This report tracks a search for the share of Li replaced by Mg that brings the lattice parameter c of LiAlO2 (P4_12_12) to 6.3015 Å within 0.0050 Å, using PBEsol in the unnamed plane-wave code. Calculations can be run at 0, 6.25, 12.5 and 25 % and at no other settings.

The first result, at 0 %, is 6.2576 Å.
Result of the first run: too low, at the end of the range of settings. The search therefore continues on the one remaining side, with 6.25 %, which gives 6.2854 Å.
By a straight line through the last two points, the target lies near 9.9 %. At 12.5 %, the closest available, the result is 6.3118 Å.
Outcome: no suitable setting. The results for the neighbours 6.25 % and 12.5 % enclose 6.3015 Å, both outside the tolerance. 12.5 % is closest, giving 6.3118 Å. The line through both results meets the target at roughly 10.1 %.